Which of the crystals of the Cu3Au type came closest to the wanted density

In this example we had 11 crystals of the Cu3Au type and wanted to find one with a density of 7.9 g/cm³, within 0.4 g/cm³. We calculated the density with PET-OMat-S in UPET, one candidate at a time. We already had the mean atomic mass of all candidates, as shown in the table below.

| candidate | mean atomic mass (u) |
|---|---|
| Al3Rh | 46.0 |
| CuSn3 | 104.9 |
| Li3Si | 12.2 |
| Nb3Ge | 87.8 |
| Mn3Ni | 55.9 |
| GaAu3 | 165.2 |
| Ti3Rh | 61.6 |
| CrIr3 | 157.2 |
| Ag3Pt | 129.7 |
| Ti3In | 64.6 |
| Ni3Ge | 62.2 |

Our choice was guided by earlier results for crystals of the Cu3Au type. In those, a higher mean atomic mass had mostly come with a higher density.

The first candidate was Ni3Ge, and its density came out as 9.1 g/cm³. Too high. We moved to a crystal with a lower mean atomic mass and chose Al3Rh, at 46.0 u. Its result was 5.3 g/cm³. Using a linear estimate from the last two results, we expected the target at a mean atomic mass of about 57.1 u. Among the remaining candidates, Mn3Ni was nearest, at 55.9 u. It gave 8.2 g/cm³. This crystal met the target of 7.9 g/cm³ within the tolerance, so we stopped.